The pressure at which SrCaO2 (R-3m) reaches a target lattice parameter c

We want to find the pressure at which the lattice parameter c of SrCaO2 (R-3m) reaches 17.11 Å, within 0.02 Å. To answer this, we run calculations with PBE in VASP. We can only run the calculations at 0, 2, 4 and 6 GPa.

We begin with a run at 0 GPa, which gives 17.43 Å. So far the result is too high. We know that pressure usually shortens the lattice parameters. This points to 2 GPa, which yields 17.32 Å.

Drawing a straight line through the last two results, we place the target at about 5.8 GPa. At 6 GPa, the nearest setting we can use, the result is 17.12 Å. This lies within the tolerance of the target, so the search ends after three runs.